We wish to know the thickness of a film with (11-20) faces at which the band gap of HgCdTe2 (P3m1) comes to 1.81 eV, give or take 0.05 eV. Calculations with PBE, carried out in Quantum ESPRESSO 7.5, will settle the question. The calculations can be carried out only at the following settings: 4.7, 7, 9.4 and 11.7 Å.

At 11.7 Å the calculation gives 0.86 eV. With the first run made at a limit of the range and its value too low, settings on only one side are left for consideration. 9.4 Å is selected next. The result is 1.09 eV. Not far enough yet, although the direction is right. A run further on, at 7 Å, returns 1.34 eV. Since the last step helped without reaching the target, we carry on to 4.7 Å and find 1.84 eV. This lies within the tolerance, so we are finished after four runs.